Let's find a crystal among 12 crystals that contain lithium whose elastic constant C11 is 218.6 GPa, within 8.0 GPa. We run UPET with PET-OMAD-S+D3(BJ) on one candidate at a time. From earlier calculations, we already know the mean nearest-neighbour distance of each candidate:

```
candidate	mean nearest-neighbour distance (Å)
Li2BiSbO6 (R3)	2.02
LiTaO3 (P4/mbm)	2.04
Li2BiPO6 (R3)	1.82
Li2NbBiO6 (R3)	2.00
LiBr (rock salt)	2.65
LiGaSe2 (P-3m1)	2.60
LiAlSi2N4 (I-4)	1.79
NaLiCl2 (P4/mmm)	2.64
NaLi2As (Heusler)	2.69
Li2VBiO6 (R3)	1.90
LiInCd2Se4 (I-42m)	2.52
Li2BiAsO6 (R3)	1.92
```

Earlier results for crystals that contain lithium show that those with a larger mean nearest-neighbour distance mostly have a lower elastic constant C11, and we use this to guide the choice.

1. We begin with NaLiCl2. The calculation gives 59.6 GPa.
2. This is below the target. The next crystal is Li2BiSbO6, whose mean nearest-neighbour distance of 2.02 Å is smaller. It gives 202.9 GPa.
3. A straight line through the last two results puts the target at a mean nearest-neighbour distance of about 1.95 Å. Of the crystals left, Li2BiAsO6 comes closest with 1.92 Å, and it gives 224.1 GPa.

This is the crystal we were looking for, so the search ends here.